**Finding a wanted density among crystals of space group Cmmm that contain selenium**

Which of 9 crystals of space group Cmmm that contain selenium has a density of 7.538 g/cm³, to within 0.100 g/cm³? We calculate the density one candidate at a time with PET-OMAD-S in UPET.

For guidance, the table below gives the known mean atomic mass of each candidate.

| candidate | mean atomic mass (u) |
|---|---|
| Mg3ZnSe2S2 | 45.0 |
| W2MoSe9 | 97.9 |
| RuGeSe4 | 81.6 |
| Na3BiSe4 | 74.2 |
| SnPb3Se4 | 132.0 |
| W2SeO9 | 49.2 |
| Sn4TeSeS2 | 93.2 |
| Ga2Tl2Te3Se | 126.2 |
| SnSeO4 | 43.6 |

Among crystals of space group Cmmm that contain selenium, a higher mean atomic mass has in earlier results mostly gone with a higher density, and we use this to pick the next candidate.

First we calculate Na3BiSe4 and obtain 4.907 g/cm³. Since the value is too low, we move to SnPb3Se4, which has a higher mean atomic mass (132.0 u). The result is 7.850 g/cm³. Linear estimation from the last two results points to a mean atomic mass of about 125.9 u. Next is Ga2Tl2Te3Se, closest at 126.2 u, giving 7.352 g/cm³. The search ends here without a match. Going by the results so far and the rule that guided the search, the crystal we want should have a mean atomic mass between 126.2 u and 132.0 u, but none of the candidates we have not yet tried falls in that range. The closest result was that of Ga2Tl2Te3Se, at 7.352 g/cm³.